**Tuning the minimum optical phonon frequency of SiO2 (P3_121) by pressure**

At which pressure does the minimum optical phonon frequency of SiO2 (P3_121) reach 168.1 cm⁻¹, within 2.0 cm⁻¹? Calculations with LDA in Quantum ESPRESSO 7.5 answer this. The available settings are limited to 0, 3, 6, 9 and 12 GPa.

At 0 GPa, the first result is 135.7 cm⁻¹. Run one, at the end of the available range, fell short of the target. This left settings on a single side only. The next choice was 3 GPa, with a result of 148.2 cm⁻¹. A linear estimate points to roughly 7.8 GPa, so the next run is at the nearest setting, 9 GPa. It gives 161.1 cm⁻¹. A straight line through the last two runs reaches the target at about 12.3 GPa. The nearest available setting, 12 GPa, gives 167.0 cm⁻¹. This meets the target of 168.1 cm⁻¹ within the tolerance, and the search stops after four runs.

Below, each run appears in the order in which it was made.

| pressure (GPa) | min. optical phonon at Γ (cm⁻¹) |
|---|---|
| 0 | 135.7 |
| 3 | 148.2 |
| 9 | 161.1 |
| 12 | 167.0 |